For InSe (R3m), the question is what share of Se replaced by Ir gives a distance to the site's neighbours of 2.424 Å, within 0.010 Å. Runs at different settings were calculated in VASP with HSE06+D3(BJ). It should be kept in mind that runs are possible only at 0, 7.14, 12.5 and 25 %.

The value at 7.14 %, the first setting tried, is 2.614 Å. This is higher than the target. To see which direction helps, a second run is made at 12.5 %, with a result of 2.613 Å.

Since the last step was in the right direction but too small, the next run is made at 25 %. The value there is 2.430 Å. This meets the target of 2.424 Å within the tolerance, and the search ends.